Our goal is a mean nearest-neighbour distance of 2.169 Å for Zr2WMo3N6 (P3m1), within 0.002 Å, and the setting we can change is the biaxial strain in the (11-20) plane. We find it by running PBEsol calculations in VASP 6.6.1. Only the following settings are open to us for calculations: -2, -1, 0, +1 and +2 %. Any answer must come from one of these.

As a starting point we choose -2 %, and the calculation gives 2.160 Å. At this point the result is too low. Here a basic fact helps us: stretching a crystal usually moves its atoms apart. Following it, we choose 0 % for the next run and obtain 2.180 Å. The last two runs define a straight line, and that line reaches the target near -1.1 %. The closest setting on offer is -1 %. It gives 2.170 Å. Because this is within the tolerance, the search is finished after three runs.